The aim is to find the biaxial strain in the (100) plane at which the minimum direct gap of In2Si2O7 (C2/m) reaches 3.138 eV, to within 0.030 eV. This is determined from calculations with PBE in VASP 6.6.1. All structures used here had previously been relaxed with LDA. Calculations are available only at -3, -1.5, 0, +1.5 and +3 %.

The search begins at 0 %, which gives 3.196 eV. The value is above the target. One run alone does not indicate the direction, so a second is made at -3 %, giving 3.305 eV. The last two runs, joined by a straight line, reach the target at approximately +1.6 %. The next run is therefore at +1.5 %, which gives 3.058 eV. The target of 3.138 eV falls between the results of two adjacent settings, 0 % and +1.5 %, and no available setting lies between these. Neither result is within the tolerance. The best available is 0 %, giving 3.196 eV, and a straight-line estimate places the target near +0.6 %.

The table below gives every run, in chronological order.

```
strain (%)  minimum direct gap (eV)
0                             3.196
-3                            3.305
1.5                           3.058
```